To find the biaxial strain in the (10-10) plane that gives ZrBeSi (P6_3/mmc) a volume per atom of 14.44 Å³ (within 0.03 Å³), I ran a series of WC calculations in GPAW. Runs can be set up at -1.5, -0.75, 0, +0.75 and +1.5 %, but not at any setting other than these.

The first run, at -0.75 %, gives 14.14 Å³.

The value so far is too low. Since stretching a crystal usually gives it more volume, the next setting to try is 0 %, which gives 14.30 Å³.

A straight line through the last two runs reaches the target at about +0.66 %. The nearest available setting is +0.75 %, which gives 14.46 Å³.

That counts as a match for the target, and the search is finished after three runs.